Which of 11 crystals that contain selenium has a band gap of 1.4 eV, within 0.1 eV? I calculate the band gap with HSE06@PBE in GPAW 26.7.0, one candidate at a time. For the structures themselves I relied on a prior relaxation with PBE. The mean atomic mass is known for all candidates. The table below shows it.

| candidate | mean atomic mass (u) |
|---|---|
| Pb2SeS (P4mm) | 131.36 |
| Na3Tl2Ag3Se4 (Cm) | 93.10 |
| ZrHfSe4 (Pc) | 97.60 |
| Sb2As2Te5Se (Pm) | 111.03 |
| NaPSeS (R3m) | 41.25 |
| Li3PSe2S2 (P-42m) | 34.23 |
| AlInHgTe2Se2 (C2) | 107.93 |
| In4SeS3 (Pm) | 79.30 |
| CaZn3Se4 (Amm2) | 69.01 |
| ZnSeO4 (P2/c) | 34.72 |
| Cd3Te2Se (P3m1) | 111.90 |

I choose the candidates using a trend from earlier results: among crystals that contain selenium, the band gap is mostly smaller where the mean atomic mass is higher.

My first calculation is for In4SeS3, which gives 1.9 eV.

The result is above the target. I therefore choose ZrHfSe4, with a higher mean atomic mass of 97.60 u, and get 1.6 eV.

I draw a straight line through the last two points and read off a mean atomic mass of about 109.80 u. Among those left, Sb2As2Te5Se (111.03 u) is nearest, and I get 0.6 eV.

Since the value is too low, I move to AlInHgTe2Se2, whose mean atomic mass is lower at 107.93 u. The result is 1.4 eV.

It matches the target of 1.4 eV within the tolerance, so this is the crystal I was looking for.